**Selecting from crystals that contain tin a crystal with a chosen density**

Which of 12 crystals that contain tin reaches a density of 5.54 g/cm³, within 0.20 g/cm³, is settled by calculation. With SevenNet-0 in SevenNet 0.13.0, the candidates are treated one at a time.

The table below gives the mean atomic mass of each candidate, which is known beforehand.

```
candidate   structure  mean atomic mass (u)
Ni3Ag3Sn2        Pmm2                 92.14
HfSnPb2O6        Pmm2                 80.76
Si3Ge2SnC2         Pm                 46.53
PtSnSeS3         Ima2                 81.49
SnPbO3            R3c                 74.78
CuAuSn2         P-3m1                124.48
HfTiSiSnO8      I-4m2                 41.76
Hf3SnO8          C2/m                 65.18
CaSnB2O6          R-3                 27.64
BaZrNbSnO6       P4mm                 53.62
ZrHf2SnO8        Pmm2                 57.91
SnSiO4         Pmn2_1                 35.13
```

The choice is guided by what earlier results show for crystals that contain tin: a higher mean atomic mass usually comes with a higher density. For SnPbO3, the first candidate, the calculation gives a density of 8.79 g/cm³. Too high. Following the rule of thumb, we choose CaSnB2O6, whose mean atomic mass of 27.64 u is lower, and find 4.03 g/cm³. The two latest results, taken on a straight line, point to a mean atomic mass of roughly 42.59 u. We choose HfTiSiSnO8, whose mean atomic mass of 41.76 u is the nearest remaining, and obtain 5.96 g/cm³. Joining the last two results by a straight line, we expect the target at a mean atomic mass of about 38.69 u. Among those left, SnSiO4 (35.13 u) is nearest and gives 5.71 g/cm³. The result meets the target of 5.54 g/cm³ within the tolerance, and this crystal is the one sought.